Using GPAW and PBE, a series of runs was performed on Ti2Ni (antifluorite) to locate the thickness of a film with (111) faces at which its mean nearest-neighbour distance equals 2.5175 Å within 0.0004 Å. Results can be obtained at 6.8, 10.1, 13.5 and 16.9 Å, but not at intermediate or further settings.

The first run, at 16.9 Å, gives 2.5210 Å. With the first run at the outermost setting and its value too high, only settings on the opposite side are left to consider. The next run, at 10.1 Å, gives 2.5158 Å. The target lies between the results at 10.1 Å and 16.9 Å, so the next run is at 13.5 Å, which gives 2.5172 Å. This result is close enough to the target, within the stated tolerance, and the search ends at this point.